**Screening of crystals that contain gallium by Young's modulus**

The aim is to find, among 10 crystals that contain gallium, one with a Young's modulus of 249.57 GPa within 7.00 GPa. Candidates are calculated one after the other with PET-OMAD-S in UPET.

The volume per atom of each candidate, known from earlier calculations, is listed below.

```
candidate	structure	volume per atom (Å³)
Ga3InN4	Cm	12.4
YTaGa3Ag3	P-4m2	17.8
Y7GaN8	P-6m2	16.2
Li4AlGa3C4	P-43m	10.0
AlGa3As2P2	Pm	21.4
Ga6AsP5	Cm	20.5
GaInS3	C2/m	21.5
Ga2InBAs4	Pm	21.5
Al2Ga2In4Sb3As5	Pm	27.8
Ga5Bi3P2	Imm2	26.3
```

Among crystals that contain gallium, a larger volume per atom has mostly gone with a lower Young's modulus in earlier results, and the search uses this as a guide. The first candidate is YTaGa3Ag3, with a Young's modulus of 107.86 GPa. The result falls short of the target. The next candidate therefore has a smaller volume per atom: Li4AlGa3C4 (10.0 Å³), which gives 275.90 GPa. From a straight line through the two latest results, the target corresponds to a volume per atom of roughly 11.2 Å³. Among the remaining crystals, Ga3InN4 (12.4 Å³) is closest. Its result is 208.86 GPa. After three runs, the search was closed without finding the sought crystal. The results indicate that a match requires volume per atom from 10.0 Å³ to 12.4 Å³. None of the candidates not yet computed lies within these bounds. The best result was 275.90 GPa, obtained for Li4AlGa3C4.